### Finding the pressure that gives NaNO3 (R-3c) a chosen lattice parameter c

For NaNO3 (R-3c), which pressure gives a lattice parameter c of 16.09 Å, within 0.08 Å? We answer this with calculations in VASP 6.6.1, using PBE. Calculations can be run only at the following settings: 0, 1.5, 3 and 6 GPa.

The search starts at 0 GPa. The result there is 17.04 Å. So far the result is too high. Given that pressure usually shortens the lattice parameters, the setting on the side indicated is 3 GPa, and it yields 16.05 Å. The value lies inside the tolerance, so the search finishes with two runs.